Tuning the strain normal to the plane of Y2SiGeO7 (Cm) by varying the biaxial strain in the (010) plane

Using SevenNet-l3i5 in SevenNet 0.13.0, we searched for the biaxial strain in the (010) plane at which the strain normal to the plane of Y2SiGeO7 (Cm) came to 0.866 %, within 0.100 %. Calculations could be done only for the settings -1, -0.5, +0.5 and +1 %, and no values between or beyond these were available.

The first run, at -0.5 %, gave 0.550 %. At this point the value was too low. From physics, a crystal that is stretched in a plane usually gets thinner across it. Following this, -1 % was run next and gave 1.108 %. The results for -1 % and -0.5 %, two neighbouring settings, bracketed 0.866 %, but neither was close enough. The search therefore ended without a match. -1 % was the closest, giving 1.108 %, and a straight line between the two points crossed the target near -0.78 %.